The question is which biaxial strain in the (001) plane brings the density of EuNi2As2 (I4/mmm) to 8.170 g/cm³, within 0.010 g/cm³. Each run uses SevenNet-l3i5 in SevenNet. Runs can be made at -1.6, -0.8, 0, +0.8 and +1.6 % and at no other settings.

The search starts at 0 % and gets 8.127 g/cm³.

Because stretching a crystal usually lowers its density, a value that is too low points to -0.8 %. That setting gives 8.177 g/cm³. That meets the target of 8.170 g/cm³ within tolerance. The search stops here, after two runs.